## Finding the right biaxial strain in the (001) plane for a chosen density in Ge5Sn3 (Pm)

The goal is a density of 5.39 g/cm³ for Ge5Sn3 (Pm), give or take 0.01 g/cm³. The question is what biaxial strain in the (001) plane gets there. We use PBEsol calculations in GPAW to find out. Runs were possible at a fixed set of settings only. These were -0.5, 0, +0.5 and +1 %.

The first run is at 0 %. It gives 5.47 g/cm³. The current value is too high. Here the physics helps, since stretching a crystal usually lowers its density. The next setting is therefore +1 %. It gives 5.39 g/cm³. The value is within the tolerance. No further runs are needed.